Search among crystals of space group Fm-3m for a crystal with a set minimum direct gap

The question addressed is which of 10 crystals of space group Fm-3m has a minimum direct gap of 3.565 eV, within 0.100 eV. The minimum direct gap is calculated one candidate at a time with PBEsol in CP2K. The crystal structures had been relaxed with PBE before these calculations were made. Known values of the mean atomic mass are available for every candidate, as listed here.

```
candidate,mean atomic mass (u)
Ba2TaBiS6,85.70
MgPb2TeO6,66.23
Ba2ZnMoO6,53.20
TaPb2SbO6,81.31
TaPb2BiO6,90.03
Ba2TaBiO6,76.06
Ba2TaBiSe6,113.84
Ba2MgTeO6,52.26
Sr2TaAlO6,47.92
Ba2YTaO6,64.05
```

The selection is guided by a trend seen in earlier results for crystals of space group Fm-3m: where the mean atomic mass is higher, the minimum direct gap is mostly smaller.

A first calculation was made for Ba2ZnMoO6, giving 2.324 eV.

The value is too low. The search moves to a lower mean atomic mass. For Sr2TaAlO6, with 47.92 u, the result is 3.594 eV.

This crystal is therefore taken to be the one sought, and the search is concluded after two runs.